Question: at which biaxial strain in its plane does the band gap of ZrPtSe3S (single layer) reach 0.47 eV, within 0.01 eV? Calculations with GFN1-xTB in tblite 0.8.0 answer it. Runs can be made only at -1.5, -0.75, 0, +0.75 and +1.5 %. Settings in between cannot be run.

Start at 0 %. Result: 0.52 eV. This is too high. One run does not show the direction. A second run at -1.5 % gives 0.38 eV.

Draw a straight line through the last two results. It meets the target at roughly -0.54 %. Next run: -0.75 %, giving 0.47 eV. That meets the tolerance, and the search stops after three runs.